Target: a lattice parameter a of 4.97 Å for V3Ni (Pm-3n), within 0.02 Å. Variable: share of V replaced by Nb. Method: PBEsol in Quantum ESPRESSO. The available settings are limited to 0, 16.7, 66.7, 83.3 and 100 %.

Starting at 0 %, the calculation gives 4.61 Å.

The first run used the setting at one end of the range, and its value came out too low. That leaves only the settings on one side, so 66.7 % is tried next. It gives 4.90 Å.

The last two runs, joined by a straight line, put the target near 83 %. The run at 83.3 %, the closest setting available, gives 4.97 Å.

This meets the target of 4.97 Å within tolerance, so no further runs are needed.